Among 9 crystals that contain cobalt, I looked for one with a formation energy of -0.40 eV/atom, within 0.02 eV/atom. I calculated the formation energy with PBE in GPAW, one candidate at a time. Earlier calculations give the mean nearest-neighbour distance for all candidates. I list them below.

```
candidate   structure  mean nearest-neighbour distance (Å)
CoNiMo2          Pmmm                               2.6206
Co3Ni2Si10       C2/m                               2.3171
LaMnCo           Imma                               2.7258
AlFeCo2        P4/mmm                               2.4647
CoCuPd           P3m1                               2.5677
Mn2ZnCoF8        P2/m                               2.0769
Co3Rh            Cmmm                               2.5628
YHfCoNi        Pmc2_1                               2.6151
TiCoSi2Ge2        R3m                               2.4023
```

Among crystals that contain cobalt, the earlier calculations mostly pair a larger mean nearest-neighbour distance with a higher formation energy. I applied this rule only to crystals that contain cobalt when choosing the next candidate.

For the first candidate, CoCuPd, I obtained 0.09 eV/atom. The value lies above the target, so I went on to TiCoSi2Ge2, whose mean nearest-neighbour distance is smaller (2.4023 Å). It gave -0.27 eV/atom. The last two results place the target at a mean nearest-neighbour distance of about 2.3426 Å on a straight line. Nearest among the remaining crystals is Co3Ni2Si10 (2.3171 Å), which gave -0.45 eV/atom. After three runs, I stopped the search without a match. Judging from the results so far and the rule that guided the search, the wanted crystal should have a mean nearest-neighbour distance between 2.3171 Å and 2.4023 Å, but none of the untried candidates lies in that range. The closest result was that of Co3Ni2Si10, at -0.45 eV/atom.